## Selection of a crystal with a given mean nearest-neighbour distance from a set of crystals of space group P4mm

Which of 11 crystals of space group P4mm has a mean nearest-neighbour distance of 2.09 Å, to within 0.03 Å, is determined by calculating one candidate after another with revPBE in SIESTA.

The following table gives the known mean atomic mass of each candidate.

```json
[
  {"candidate": "Zr2ZnPt", "mean atomic mass (u)": 111},
  {"candidate": "ZrHfTi2N4", "mean atomic mass (u)": 53},
  {"candidate": "TiZn2Ni2Au", "mean atomic mass (u)": 82},
  {"candidate": "Ba2SrTi3O9", "mean atomic mass (u)": 43},
  {"candidate": "PbTiO3", "mean atomic mass (u)": 61},
  {"candidate": "ZrTi2NbN4", "mean atomic mass (u)": 42},
  {"candidate": "WMoO6", "mean atomic mass (u)": 47},
  {"candidate": "Ti2ZnPt", "mean atomic mass (u)": 89},
  {"candidate": "ZrTi2TaN4", "mean atomic mass (u)": 53},
  {"candidate": "SrTiO3", "mean atomic mass (u)": 37},
  {"candidate": "Hf2ZnPt", "mean atomic mass (u)": 154}
]
```

Among crystals of space group P4mm, earlier results indicate that the mean nearest-neighbour distance is mostly larger where the mean atomic mass is higher. This trend was used in selecting candidates. A first calculation is performed for TiZn2Ni2Au and yields a mean nearest-neighbour distance of 2.59 Å. With the result above the target, SrTiO3 is selected next for its lower mean atomic mass of 37 u. This yields 2.08 Å. This crystal is thus the one sought, and no further candidates were calculated. In total, two runs were made.